## Screening crystals that contain hafnium for a desired static permittivity

Calculations with PBE+D3(BJ) in VASP are made for one candidate after another, to find which of 15 crystals that contain hafnium has a static permittivity of 33 within 1. The band gap of every candidate is known from previous calculations and is tabulated as follows.

```
candidate	band gap (eV)
HfCdBr6 (R3)	2.81
HfAsI (P3m1)	1.20
ZrHf2S6 (P-3m1)	0.74
HfBrN (Pmmn)	2.13
HfO2 (CdI2 type)	4.55
ZrHf2TiBr4N4 (Fmm2)	1.39
Zr3HfP4I4 (P3m1)	1.43
HfS2 (CdI2 type)	0.86
HfNCl (R-3m)	2.18
ZrHfCl8 (P2)	3.61
ZrHf3P4I4 (P3m1)	1.45
ZrHfBr2N2 (Pmm2)	1.94
HfTiCl8 (P2)	2.36
ZrHfCl4F4 (P2)	4.00
HfS2 (P6_3mc)	0.97
```

Within crystals that contain hafnium, earlier data show that crystals with a larger band gap mostly have a lower static permittivity. This is used to direct the search. Starting with HfS2 (P6_3mc), the result is 30. Since the result is too low, ZrHf2S6 is chosen next for its smaller band gap of 0.74 eV. The result is 33. This crystal fulfils the requirement. No further candidates are examined.